Using UPET 0.3.1 with PET-MAD-S 1.6, we search for the pressure giving HfO2 (P2_1/c) a density of 10.603 g/cm³, within 0.030 g/cm³. Runs can only be done at 0, 3, 6 and 9 GPa.

The first run, at 0 GPa, gives 10.071 g/cm³. The value so far is too low. Since pressure raises the density, the next run uses 3 GPa, which gives 10.220 g/cm³. Drawing a straight line through the last two points puts the target near 10.7 GPa. We run the closest available setting, 9 GPa, and get 10.618 g/cm³. Since this falls within the tolerance, no further run is needed.